It was to be determined at which strain along [110] under uniaxial stress the volume per atom of Pt2Si (I4/mmm) comes to 15.23 Å³ within 0.02 Å³. Calculations were performed with the unnamed plane-wave code at the HSE06 level. Only the settings -2, -1, 0, +1 and +2 % can be used for the runs.

The first run, at -2 %, gave 15.17 Å³.

So far the result is too low. It is known that stretching a crystal usually gives it more volume. Accordingly, 0 % is chosen as the next setting, and 15.33 Å³ is obtained.

A straight line through the last two runs reaches the target at about -1.2 %. The nearest available setting, -1 %, was used next and gave 15.24 Å³.

The target of 15.23 Å³ is thus met within the tolerance, and the search is ended after three runs.

The complete sequence of runs is given in the following table.

| strain (%) | volume per atom (Å³) |
|---|---|
| -2 | 15.17 |
| 0 | 15.33 |
| -1 | 15.24 |